At which biaxial strain in the (0001) plane does the volume per atom of GeSn2C (P6_3mc) reach 20.808 Å³, within 0.050 Å³? Calculations with LDA in CP2K answer this. Only the settings -1, 0, +1 and +2 % are available for runs.

The first run, at +1 %, gives 21.134 Å³.

Here the value is too high, and stretching a crystal usually gives it more volume. This points to 0 % as the next setting, which yields 20.806 Å³. The target, 20.808 Å³, is reached within the tolerance, so the search ends.